**Finding the strain along [001] under uniaxial stress that gives Sn4Se5S3 (Cm) a chosen density**

Target: a density of 5.270 g/cm³ for Sn4Se5S3 (Cm), within 0.010 g/cm³, reached by adjusting the strain along [001] under uniaxial stress. Method: PBE+D3(BJ), in the unnamed code. We can perform runs at 0, +1.5, +3 and +4.5 %, but at no other settings.

Run 1 is made at 0 %. It gives 5.462 g/cm³.

The present result is too high, and stretching a crystal usually lowers its density. This points to +1.5 % as the next setting. There the value comes out at 5.398 g/cm³.

From the last two results a linear estimate of +4.5 % follows. The nearest available setting to this is +4.5 %, which gives 5.266 g/cm³.

This value satisfies the tolerance, so the protocol stops at this point.